**How the biaxial strain in the (010) plane sets the mean nearest-neighbour distance of Sc3InO6 (Cm)**

We look for the biaxial strain in the (010) plane that brings the mean nearest-neighbour distance of Sc3InO6 (Cm) to 2.056 Å, with a tolerance of 0.002 Å. The calculations use PET-MAD-S 1.6 as implemented in UPET. The choice is restricted to the settings 0, +1.2, +2.4 and +3.6 %, since runs are possible at these values only.

A first calculation at 0 % yields 2.043 Å.

It is well established that stretching a crystal usually moves its atoms apart. With the current value too low, the sensible next choice is +2.4 %, and it yields 2.065 Å.

A linear estimate from the last two results puts the target near +1.4 %. We therefore run at +1.2 %, the closest available setting, and obtain 2.055 Å.

The result falls within the tolerance, which completes the search in three runs.